I was looking for one among 8 crystals that contain palladium with a mean nearest-neighbour distance of 2.7681 Å, to within 0.0200 Å. Each candidate was calculated in turn in VASP using AM05.

For every candidate the mean atomic mass was already available, as listed below.

```
candidate    structure  mean atomic mass (u)
In7Au4Pd         P-43m                141.50
Pd6SiGe2            P3                 90.21
NiPdPt4Si3          Pm                114.41
MnNi2Pd3Ge3       Amm2                 78.83
NbPdGe          P4/nmm                 90.65
CoPd3Si8         Pm-3m                 50.24
Pd2Ge         P6_3/mmc                 95.16
AuPd3           I4/mmm                129.06
```

In earlier results for crystals that contain palladium, the mean nearest-neighbour distance was mostly larger when the mean atomic mass was higher, which I used to pick the next candidate. The first candidate was NbPdGe, and its mean nearest-neighbour distance came out as 2.5794 Å. The result was below the target, so the next candidate needed a higher mean atomic mass. I chose AuPd3 (129.06 u), which gave 2.7704 Å. The result was within the tolerance, so the search among the crystals ended here after two runs.